For La3AgGeS7 (P6_3), the biaxial strain in the (0001) plane giving a minimum direct gap of 1.89 eV (within 0.01 eV) is determined by a series of PBE runs in VASP. No settings other than -2, -1, 0, +1 and +2 % were considered in the runs.

The first calculation, at 0 %, results in 2.03 eV.

Too high a value is obtained, so a second run is made at -1 % to establish the direction. The result is 1.96 eV.

A straight line through the last two runs reaches the target at about -2.0 %. The nearest available setting, -2 %, gives 1.89 eV.

The target is thus met within the tolerance after three runs.

The complete sequence of runs is given in the table below.

```json
[
  {"strain (%)": 0, "minimum direct gap (eV)": 2.03},
  {"strain (%)": -1, "minimum direct gap (eV)": 1.96},
  {"strain (%)": -2, "minimum direct gap (eV)": 1.89}
]
```